The shear strain between [11-20] and [1-100] at which the mean nearest-neighbour distance of HfSe2 (CdI2 type) reaches 2.6500 Å, within 0.0007 Å, is sought by calculations with HSE06+D3 in VASP. Runs are possible only at the following settings: 0, +1.12, +2.25 and +3.38 %.

A first run is made at 0 % and gives 2.6598 Å. +1.12 % was chosen next and gave 2.6550 Å. It was selected because the first run, made at an extreme setting, gave a value that was too high, which leaves only the settings on one side.

From a straight line through the two most recent results, the target is expected near +2.3 %. At +2.25 %, the closest available setting, 2.6503 Å is obtained. The result is close enough to 2.6500 Å, so the search is ended. In total, three runs were made.